In this protocol the band gap of 9 crystals that contain gallium is calculated one crystal after the other with PW91 in FLEUR MaX-R8.1 until one of them reaches 1.8 eV within 0.1 eV. The geometries entering the calculations had been obtained earlier by relaxation with PBEsol. The following table lists the mean atomic mass of each candidate, which is already known.

| candidate | mean atomic mass (u) |
|---|---|
| AlGaSbN (P3m1) | 58 |
| ScGaIn2N4 (Cm) | 50 |
| GaN (zinc blende) | 42 |
| GaInP2 (P-4m2) | 62 |
| GaInN2 (R-3m) | 53 |
| AlGaSbP (Pmm2) | 62 |
| Ga2Ag3Au3 (P-6m2) | 132 |
| GaBiN2 (R-3m) | 77 |
| GaFe3 (P6_3/mmc) | 59 |

The choice of candidate follows a trend seen in earlier results for crystals that contain gallium: where the mean atomic mass is higher, the band gap is mostly smaller. The first candidate is GaInN2, for which the band gap comes out as 0.6 eV. To raise the value toward the target, a crystal with a lower mean atomic mass is chosen next: GaN, at 42 u, which gives 1.8 eV. The crystal therefore matches the target within the tolerance and is the one the search was looking for.